### Selecting from erbium-doped crystals that contain oxygen by change in volume per atom

Sought is the one among 9 erbium-doped crystals that contain oxygen whose change in volume per atom equals 1.07 % within 0.10 %. Each candidate is calculated in turn with PET-OMat-S using UPET. Listed below is the distance to the site's neighbours for each candidate, as found in earlier calculations.

\begin{tabular}{lrrr}
\hline
candidate & crystal structure & defect & mean distance to neighbours (Å) \\
\hline
Al2O3 & C2/m & Er-doped, cell of 60 atoms & 2.051 \\
TiSi3O8 & P2/m & Er-doped, cell of 48 atoms & 2.139 \\
LaAlO3 & R-3c & Er-doped, cell of 40 atoms & 2.657 \\
Sc2AlInO6 & R3 & Er-doped, cell of 40 atoms & 2.249 \\
TiO2 & Pnma & Er-doped, cell of 24 atoms & 2.152 \\
HfSnO4 & P-42\_1m & Er-doped, cell of 24 atoms & 2.219 \\
IrO2 & P4\_2/mnm & Er-doped, cell of 24 atoms & 2.155 \\
SiO2 & P3\_221 & Er-doped, cell of 27 atoms & 2.101 \\
Al3InO6 & R3 & Er-doped, cell of 40 atoms & 2.250 \\
\hline
\end{tabular}

In earlier results for erbium-doped crystals that contain oxygen, those with a larger distance to the site's neighbours were mostly the ones with a smaller change in volume per atom. This is used to pick the next candidate.

The search begins with Er-doped TiSi3O8, which gives 2.75 %.

Too high. Moving to a larger distance to the site's neighbours, the next choice is Er-doped Al3InO6 (2.250 Å), which yields 0.30 %.

Linear estimate from the last two results: a distance to the site's neighbours of about 2.215 Å. Nearest among those left is Er-doped HfSnO4 with 2.219 Å. Its result is 2.54 %.

The next candidate, Er-doped Sc2AlInO6, has a larger distance to the site's neighbours (2.249 Å), as the last result was too high. It gives 1.07 %.

Since the result falls within the tolerance of the target, this crystal is the answer and the search ends.